## Screening of crystals that contain aluminium for a specified elastic constant C11

Among 10 crystals that contain aluminium, a crystal with an elastic constant C11 of 562 GPa, within 10 GPa, was sought by calculating the elastic constant C11 of one candidate after another with PBEsol in VASP 6.6.1. Earlier calculations give the mean nearest-neighbour distance for each candidate, as shown below.

```
candidate           mean nearest-neighbour distance (Å)
LiAlO2 (P4_12_12)                                1.8071
Al2GaInSb4 (R3m)                                 2.6784
Nb4Al2CN (P-3m1)                                 2.3316
Sc2AlInN4 (I4/mmm)                               2.1439
AlB3N4 (P-43m)                                   1.6367
BeAl2SiN4 (I-42m)                                1.7967
NbMnAlCo (F-43m)                                 2.5454
GaAlN2 (P-4m2)                                   1.9083
YAlAg2 (Heusler)                                 2.9170
Mg2AlCuSe4 (I-42m)                               2.4483
```

In earlier results for crystals that contain aluminium, the elastic constant C11 mostly falls as the mean nearest-neighbour distance rises, and this relation guided which candidate came next.

A calculation for Al2GaInSb4, the first candidate, yields 89 GPa. This is too low, so a crystal with a smaller mean nearest-neighbour distance is taken next: AlB3N4, with a mean nearest-neighbour distance of 1.6367 Å. It gives 560 GPa. Its result meets the target of 562 GPa within the tolerance, which identifies it as the crystal sought.